The question was at which biaxial strain in the (0001) plane the volume per atom of ZnBeTeSe (R3m) would reach 21.8 Å³, within 0.1 Å³. Calculations with PBEsol in Quantum ESPRESSO 7.5 were used to answer it. Calculations could be performed at -3, -2, -1 and 0 %, and at these settings alone.

The first run, at −2 %, gave 21.5 Å³.
The value obtained so far was too low. Since stretching a crystal usually gives it more volume, the next run used −1 %, which gave 21.8 Å³.
It fell within the tolerance, so the search stopped at this point.